### Formation energy of crystals that contain tin: search for a target value

Calculations with r2SCAN+rVV10 in VASP 6.6.1 determine the formation energy of 14 crystals that contain tin, one at a time, until one comes to -1.33 eV/atom, within 0.06 eV/atom.

The table lists the mean nearest-neighbour distance of each candidate from earlier calculations.

| candidate | structure | mean nearest-neighbour distance (Å) |
|---|---|---|
| ReSnSe4 | P2/m | 2.562 |
| Ge3Sn | P-6m2 | 2.492 |
| CdSnTe2 | P4mm | 2.935 |
| GeSnO2 | I4mm | 2.096 |
| PbSnS2 | Amm2 | 2.636 |
| PtSnSe2S2 | Pm | 2.476 |
| PtSnSe2S2 | P2/m | 2.471 |
| SiSn | wurtzite | 2.599 |
| CuAg2Sn | Heusler | 2.817 |
| TiSnPb2O6 | Fm-3m | 2.133 |
| HfPt2SnTe8 | P2/m | 2.755 |
| CdAuSn | P6_3/mmc | 2.878 |
| ThPdSn | half-Heusler | 2.927 |
| Ge3Sn5O8 | P4mm | 2.139 |

For crystals that contain tin, earlier results link the mean nearest-neighbour distance to the formation energy: where the mean nearest-neighbour distance is larger, the formation energy is mostly higher. The choice of candidates follows this. For ThPdSn, the first candidate, the formation energy comes out as -0.96 eV/atom. With the value too high, the next candidate is HfPt2SnTe8, with a smaller mean nearest-neighbour distance (2.755 Å). It yields -0.43 eV/atom. With HfPt2SnTe8, the result moves the wrong way despite the rule of thumb, so the mean nearest-neighbour distance does not explain everything. The search proceeds. With the value too high, the next candidate is PtSnSe2S2 (P2/m), with a smaller mean nearest-neighbour distance (2.471 Å). It yields -0.53 eV/atom. This is too high, so a crystal with a smaller mean nearest-neighbour distance is next: TiSnPb2O6, at 2.133 Å. It gives -2.19 eV/atom. With the value too low, the next candidate is Ge3Sn5O8, with a larger mean nearest-neighbour distance (2.139 Å). It yields -1.33 eV/atom. The crystal matches the target of -1.33 eV/atom. The search ends after five runs.